I searched for the biaxial strain in the (110) plane at which the minimum direct gap of TiSiC2 (P-4m2) comes to 0.46 eV, with a tolerance of 0.01 eV, running PBE in SIESTA 5.4.2. The structures were relaxed beforehand with PBEsol, not with the method used for these values. Keep in mind that I can only compute at -2, -1, 0, +1 and +2 %.

At 0 % the first calculation gives 0.40 eV. That is too low, and one run doesn't tell me which way to go, so I made a second run at +2 %. It gives 0.29 eV. The straight line through the last two results hits the target around −1.1 %. The closest setting is −1 %, and that gives 0.46 eV. That falls inside the tolerance, and the search took three runs in total.

The table below lists all of these runs in the order I ran them.

| strain (%) | minimum direct gap (eV) |
|---|---|
| 0 | 0.40 |
| 2 | 0.29 |
| −1 | 0.46 |